## Finding the biaxial strain in the (001) plane at which Ga2NiS4 (C2/m) has the desired band gap

Calculations with r2SCAN+D3(BJ), run in VASP, are used to find the biaxial strain in the (001) plane that gives Ga2NiS4 (C2/m) a band gap of 0.672 eV within 0.020 eV. The crystal structures had been relaxed beforehand with a different method, rev-vdW-DF2. The available settings are limited to -4.5, -3, -1.5 and 0 %, and no runs can be made at other values.

The initial run at 0 % gives a value of 0.972 eV.
The first value, obtained at the extreme setting, exceeds the target. Only one side is left open, and the next run, with -3 %, gives 0.776 eV.
From a straight line through the last two points, about -4.6 % is expected to meet the target. The nearest setting is -4.5 %, and it gives 0.665 eV.
This agrees with the target of 0.672 eV within the tolerance. The search stops.

The table below records each run in the order performed.

| strain (%) | band gap (eV) |
|---|---|
| 0 | 0.972 |
| -3 | 0.776 |
| -4.5 | 0.665 |